We look for a crystal among 8 crystals of space group Pmn2_1 whose minimum direct gap is 2.858 eV, to within 0.100 eV. Each candidate is calculated separately with LDA, using GPAW. The calculations used structures that had first been relaxed with PBE. The table below lists the mean atomic mass of each candidate, which is already known.

```
candidate,mean atomic mass (u)
Cs2InAuBr6,106
Cs2InAuI6,134
Cs2InAuCl6,79
SrCaH4,22
GaInP2,62
CdPbTe2,144
Al2SeS,41
LiAgF2,38
```

Among crystals of space group Pmn2_1, a higher mean atomic mass mostly goes with a smaller minimum direct gap, as earlier results show. We use this to choose which candidate to calculate. We start with Cs2InAuI6 and obtain a minimum direct gap of 0.235 eV. The value falls short of the target. A candidate with a lower mean atomic mass is LiAgF2 (38 u), and its result is 1.443 eV. We are below the target and go to a lower mean atomic mass: the calculation for SrCaH4, with a mean atomic mass of 22 u, yields 3.464 eV. The search ends here without a match. The results so far and the rule that guided the search indicate that the wanted crystal should have a mean atomic mass between 22 u and 38 u, but none of the untried candidates falls in that range. The closest result came from SrCaH4, with 3.464 eV. In all, three runs were made.